The aim is to find the strain along [001] under uniaxial stress at which the volume per atom of TiSiN2O (Cc) equals 14.529 Å³ to within 0.007 Å³. Calculations were performed with SevenNet-0 in SevenNet. Within this data set, the setting takes the values -1, -0.5, 0, +0.5 and +1 % only.

Starting at 0 %, the calculation gives 14.500 Å³. The result is too low. The side of the next step is fixed by the fact that stretching a crystal usually gives it more volume, and the run at +1 % gave 14.568 Å³. A straight line through the last two runs reaches the target at about +0.43 %. The nearest available setting is +0.5 %, which gives 14.534 Å³. This meets the target within the tolerance, so the search terminates.